**Finding the biaxial strain in its plane that sets the band gap of PtSn2Se4S2 (single layer)**

We wish to know the biaxial strain in its plane at which the band gap of PtSn2Se4S2 (single layer) comes to 1.08 eV, give or take 0.01 eV. Calculations with PBE, carried out in CP2K, will settle the question. The settings at which a run can be made are 0, +0.8, +1.6 and +3.2 %, and none besides.

Starting at +0.8 %, the result is 1.11 eV. Too high so far. To learn which way the value moves, we add a run at 0 %, which yields 1.08 eV. This is within the tolerance, so the search stops here.